The task is to find the biaxial strain in the (0001) plane at which the mean nearest-neighbour distance of SrGaGeH (P3m1) reaches 2.1271 Å, to within 0.0020 Å. Calculations with PBEsol in VASP are used to answer it. The settings that can be calculated are 0, +1, +2 and +3 %. Values in between cannot be run.

At 0 % the result is 2.1102 Å. With the current result too low, the search moves to +1 %, because stretching a crystal usually moves its atoms apart. The new value is 2.1204 Å. The last two runs, joined by a straight line, point to about +1.7 %. The run at +2 %, the nearest available, gives 2.1307 Å. The bracketing settings +1 % and +2 % are neighbours, and neither brings the result within tolerance of the target, which is 2.1271 Å. Of the two, +2 % is closer, at 2.1307 Å. A linear fit between them meets the target at approximately +1.7 %.